Among 12 crystals that contain gallium, one with an effective hole mass of 0.62 mₑ (tolerance 0.04 mₑ) is sought. Each candidate is calculated in turn with rev-vdW-DF2 in VASP 6.6.1.

Earlier calculations give the band gap of each candidate:

| candidate | band gap (eV) |
|---|---|
| Ga4Te2SeS (Cm) | 0.4 |
| AlGa4InN6 (P3m1) | 0.9 |
| GaBN2 (P-62m) | 2.3 |
| Ga3In5S8 (P3m1) | 0.8 |
| GaB3AsN3 (Cm) | 0.3 |
| KNaGa2Te4 (I422) | 0.3 |
| Ga6Se5S (Cm) | 0.8 |
| Y2GaBN4 (Pmm2) | 0.4 |
| GaInS2 (R3m) | 0.8 |
| Ga3In3Se4S2 (Cm) | 0.5 |
| Ga2InSe3 (Cm) | 0.4 |
| AlGa2B3N6 (R3) | 2.2 |

The choice is guided by earlier results for crystals that contain gallium: a larger band gap mostly means a larger effective hole mass. GaB3AsN3 comes first and yields 0.39 mₑ. Below the target, so a larger band gap is needed: Ga3In5S8, at 0.8 eV, gives 0.54 mₑ. The last two results, joined by a straight line, point to a band gap near 1.1 eV. AlGa4InN6, at 0.9 eV, comes nearest and gives 0.57 mₑ. Too low, hence AlGa2B3N6, with band gap 2.2 eV, which is larger. It gives 1.17 mₑ. The search closes without a find. Between 0.9 eV and 2.2 eV, where the results and the guiding rule put the band gap of the wanted crystal, there is no untried candidate. Of all results, the one for AlGa4InN6 came closest, at 0.57 mₑ.